# A crystal with a specified band gap from among crystals of four elements

The aim was to identify, among 10 crystals of four elements, a crystal whose band gap is 1.2 eV to within 0.1 eV, with each candidate calculated in turn by PBEsol0 in VASP 6.6.1. Structural relaxation preceded these calculations and was done with HSE06. The mean atomic mass of each candidate, which was already known, is listed in the following table.

\begin{tabular}{lrr}
\hline
candidate & structure & mean atomic mass (u) \\
\hline
Pb8Te3SeS4 & Pm & 140 \\
Sr2HfTiO6 & I4/m & 50 \\
La2MgSiO6 & R-3 & 43 \\
GaInAsP & Ima2 & 73 \\
Pb8TeSe3S4 & Pm & 134 \\
GaInAsP & Pmm2 & 73 \\
Pb4TeSeS2 & P2/m & 137 \\
ZrHfTi2O8 & Cmmm & 41 \\
GaInAsP & P222\_1 & 73 \\
ZrTi2SiO8 & Cmmm & 29 \\
\hline
\end{tabular}

For crystals of four elements, earlier results indicate that the band gap is mostly smaller where the mean atomic mass is higher. We use this to guide the choice. Calculated first, GaInAsP (Ima2) has a band gap of 1.7 eV. With the result above the target, we turned to Pb8TeSe3S4, whose mean atomic mass of 134 u is higher, and found 1.3 eV. As this value agrees with 1.2 eV within the tolerance, this is the crystal sought, and the search ends here.